From a set of 13 crystals that contain cadmium, a crystal with a band gap of 2.2 eV, allowing a deviation of 0.1 eV, is to be found. Each candidate is calculated individually in GPAW 26.7.0 at the HSE06@PBE level. Prior to these calculations, all structures were relaxed with PBEsol.

Known values of the mean atomic mass for the candidates are collected in the table below.

```
candidate           mean atomic mass (u)
ZnCdHgSe3 (C222_1)                   103
CdS (wurtzite)                        72
ZrHfCd2O6 (R3)                        59
ZrCdN2 (R-3m)                         58
Cd5PbTeSe3S2 (Cm)                    100
HfCdO3 (R32)                          68
Zn2Cd4Te3S3 (C2)                      88
MgZnCd2Te4 (Pmm2)                    103
In2CdSe4 (I-4)                        94
ZnCd3Se3S (Cm)                        84
Ba3CdF8 (Pm)                          56
BeCdSeS (R3m)                         58
MgZn2CdO4 (P2/m)                      41
```

For crystals that contain cadmium, it is known from earlier results that a higher mean atomic mass is mostly accompanied by a smaller band gap. This trend is used to select the next candidate.

The calculation of In2CdSe4 is carried out first and gives 1.7 eV.

The last result falls short of the target. A candidate with a lower mean atomic mass is therefore calculated: Zn2Cd4Te3S3 (88 u), which yields 1.4 eV.

The calculation of Zn2Cd4Te3S3 does not follow the rule of thumb, as the result moved away from the target. Other factors besides the mean atomic mass are thus involved, and the search continues. A lower mean atomic mass is sought in the next candidate because the last result lies below the target. This leads to CdS, with 72 u, which gives 2.1 eV.

The target is thereby met within the tolerance, and this crystal is taken as the one looked for.